To find the pressure at which the volume per atom of Li2TiMoO6 (P4/mmm) comes to 10.47 Å³, give or take 0.05 Å³, I did a series of PBE runs in VASP 6.6.1. I have 0, 5, 10 and 20 GPa to choose from when setting up runs, and nothing in between.

At 0 GPa the result is 11.49 Å³. The result so far is too high. Since pressure lowers the volume per atom, I moved to 5 GPa, which gives 11.19 Å³. The linear estimate from the last two points is about 17.0 GPa. I ran the closest available setting, 20 GPa, and got 10.48 Å³. The target of 10.47 Å³ is met within the tolerance, and the search stops.